# Adjustment of biaxial strain in the (001) plane to reach a target mean nearest-neighbour distance in NiAs2 (Pnnm)

To establish the biaxial strain in the (001) plane that gives NiAs2 (Pnnm) a mean nearest-neighbour distance of 2.3819 Å, within 0.0020 Å, a series of PBE calculations is run in VASP. Calculations are available only at 0, +0.8, +1.6 and +2.4 %.

A first calculation at 0 % yields 2.3663 Å. So far the result is too low. It is known that stretching a crystal usually moves its atoms apart. The search therefore moves to +1.6 %, and the result there is 2.3959 Å. On a linear estimate from the last two points, the target would be met at about +0.84 %. A run at +0.8 %, the nearest setting available, gives 2.3811 Å. This lies within the tolerance, and no further runs are required.